Adjusting biaxial strain in its plane to reach a chosen density of states near the Fermi level for NbWTe4 (single layer)

We want the biaxial strain in its plane that brings the density of states near the Fermi level of NbWTe4 (single layer) to 0.331 states/eV per atom, give or take 0.009 states/eV per atom. Calculations with PBEsol, run in FLEUR MaX-R8.1, are used to find it. The geometries used here come from an earlier relaxation with r2SCAN. Only -1, 0, +1 and +2 % are on offer as run settings.

Starting at 0 %, the result is 0.377 states/eV per atom. The value is above the target. With only one point the direction is unknown, so we try +2 %, which gives 0.521 states/eV per atom.

On a straight line through the last two results, the target would lie at about −0.6 %. The nearest setting to hand is −1 %. It gives 0.336 states/eV per atom. That meets the target: −1 %, with 0.336 states/eV per atom, after three runs in all.